## Finding the biaxial strain in the (010) plane that gives CoNi2Cu (P2/m) the density we want

So, for CoNi2Cu (P2/m): which biaxial strain in the (010) plane brings its density to 9.54 g/cm³, to within 0.02 g/cm³? We'll work it out with PBEsol, using Quantum ESPRESSO. We can only run it at -3.6, -2.4, -1.2 and 0 %, so those are the settings to pick from.

We start at -2.4 % and get 9.68 g/cm³.

We know that stretching a crystal usually lowers its density. With the current value too high, the sensible next step is 0 %, and that gives 9.39 g/cm³.

A straight line through the last two runs hits the target at about -1.2 %. The nearest setting we can use is -1.2 %, which gives 9.54 g/cm³.

This is close enough to 9.54 g/cm³, within the tolerance, so the search is done after three runs.